Calculations with PET-OMat-S in UPET 0.3.1 were made, one candidate at a time, to find which of 10 crystals of space group P3m1 had a minimum optical phonon frequency of 56.5 cm⁻¹ within 4.0 cm⁻¹. Each candidate's bulk modulus, known from previous calculations, is shown in the table below.

```
candidate  bulk modulus (GPa)
ScAgS2                   68.3
Co2NiRh                 193.3
Mo3GeSnC3               116.4
Ga2InN3                 144.0
CoAuSn2                  89.8
Ga2InBSb4                47.5
MnWSeS                   93.1
Cd6TeSeS4                47.3
TiTaMo                  173.1
CoNiPt                  207.9
```

Among crystals of space group P3m1, earlier results had shown that the minimum optical phonon frequency was mostly higher where the bulk modulus was higher. The candidates were picked with this in mind.

The search began with Ga2InN3, which gave 89.7 cm⁻¹.

Being too high, the result pointed to a lower bulk modulus. CoAuSn2 (89.8 GPa) was calculated next and gave 39.3 cm⁻¹.

By a straight line through the last two points, the target lay at a bulk modulus of about 108.3 GPa. Among the remaining candidates Mo3GeSnC3 was nearest (116.4 GPa) and gave 47.1 cm⁻¹.

The search ended without a match. From the results so far and the rule that guided the search, the wanted crystal was expected to have a bulk modulus between 116.4 GPa and 144.0 GPa, but none of the untried candidates fell in that range. The closest result was that of Mo3GeSnC3, at 47.1 cm⁻¹.